## Searching among crystals of space group I4_1md that contain silicon for a given formation energy

This search looked for a crystal among 11 crystals of space group I4_1md that contain silicon with a formation energy of −0.76 eV/atom, within 0.10 eV/atom. The formation energy was computed one candidate at a time, with LDA in VASP.

Earlier calculations had given the mean nearest-neighbour distance for each candidate, as shown in the following table.

```
candidate  mean nearest-neighbour distance (Å)
LaNiSi                                  2.5457
HfSiO4                                  1.7977
LaTiSi                                  2.7237
SnSiO4                                  1.8026
SiGeO4                                  1.7824
TiMoSi                                  2.4278
ZrSiO4                                  1.7959
W2Si3Ge                                 2.5929
LaAlSi                                  2.6866
LaPtSi                                  2.6547
LaMgSi                                  2.7920
```

Earlier results showed a trend for crystals of space group I4_1md that contain silicon: those with a larger mean nearest-neighbour distance mostly had a higher formation energy. This guided which candidate was tried. The first candidate was LaPtSi, with a calculated formation energy of −1.15 eV/atom. Because the result was too low, the search turned to a larger mean nearest-neighbour distance. LaTiSi, with a mean nearest-neighbour distance of 2.7237 Å, gave −0.27 eV/atom. A linear estimate from the last two results placed the target at a mean nearest-neighbour distance of about 2.6853 Å. The nearest candidate left was LaAlSi (2.6866 Å), which gave −0.70 eV/atom. This matched the target of −0.76 eV/atom, and the search was stopped.